The aim is to find which of 13 crystals that contain germanium has a band gap of 0.60 eV, within 0.09 eV. The band gap is calculated for one candidate at a time with HSE12 in VASP 6.6.1. All structures used here had previously been relaxed with r2SCAN. The mean atomic mass of each candidate is already known and is listed below.

| candidate | mean atomic mass (u) |
|---|---|
| Cu2HgGeS4 (I-42m) | 66.07 |
| Si3GeC4 (P3m1) | 25.62 |
| ZnCu2GeTe4 (I-4) | 96.94 |
| Si7Ge (P-4m2) | 33.65 |
| Cu2HgGeTe2S2 (Fmm2) | 89.95 |
| Si7GeC8 (F-43m) | 22.83 |
| GeO2 (Pbca) | 34.88 |
| Si4GeC5 (P3m1) | 24.50 |
| Cu2HgGeTeS3 (Cm) | 78.01 |
| Cu2HgGeTe4 (I-42m) | 113.84 |
| ZnCu2GeSe4 (I-42m) | 72.62 |
| Zn2Cu4GeSnSe8 (Amm2) | 75.50 |
| Cu2HgGeTe3S (Cm) | 101.90 |

Earlier results for crystals that contain germanium show that those with a higher mean atomic mass mostly have a smaller band gap. This was used to guide the choice.

The first calculation is for GeO2 and gives 4.76 eV. Too high a value calls for a higher mean atomic mass. The next candidate, Cu2HgGeTe4 with 113.84 u, gives 0.59 eV. With this result the search is complete: this crystal is the one required.